At which pressure does the volume per atom of Sr2HfNbO6 (P4/mmm) reach 13.4 Å³, within 0.1 Å³? Answered by PBEsol calculations in SIESTA. Runs are possible only at 0, 3, 6 and 9 GPa.

Start at 3 GPa, giving 13.2 Å³. Pressure lowers the volume per atom. With the value too low, this points to 0 GPa, which gives 13.4 Å³. This lies within tolerance. No further runs are needed.